The aim is to identify which of 15 crystals with the cubic perovskite structure has an elastic constant C12 of 100.57 GPa, to within 4.00 GPa. The elastic constant C12 is calculated with PET-OMAD-S in UPET 0.3.1, one candidate at a time.

The following table lists the mean nearest-neighbour distance of the candidates, taken from earlier calculations.

\begin{tabular}{lr}
\hline
candidate & mean nearest-neighbour distance (Å) \\
\hline
RbHgBr3 & 2.983 \\
TlPbI3 & 3.341 \\
SrZrO3 & 2.235 \\
CaTiO3 & 2.079 \\
NbPbO3 & 2.190 \\
KMgH3 & 2.153 \\
RbSnI3 & 3.308 \\
CsGeI3 & 3.157 \\
RbGeI3 & 3.146 \\
CsCaF3 & 2.431 \\
BaTiO3 & 2.152 \\
MgTlH3 & 2.152 \\
RbPbI3 & 3.376 \\
BaPbO3 & 2.326 \\
YAlRh3 & 2.410 \\
\hline
\end{tabular}

For crystals with the cubic perovskite structure, previous results suggest that the mean nearest-neighbour distance and the elastic constant C12 tend to move in opposite directions: those with a larger mean nearest-neighbour distance mostly have a lower elastic constant C12. This serves as a guide in the present search.

1. The calculation for RbHgBr3, taken first, gives 18.73 GPa.
2. To raise the result, a candidate with a smaller mean nearest-neighbour distance is selected, namely CaTiO3 (2.079 Å). It yields 96.79 GPa.

With this result, the crystal sought has been found, the target of 100.57 GPa having been met after two runs.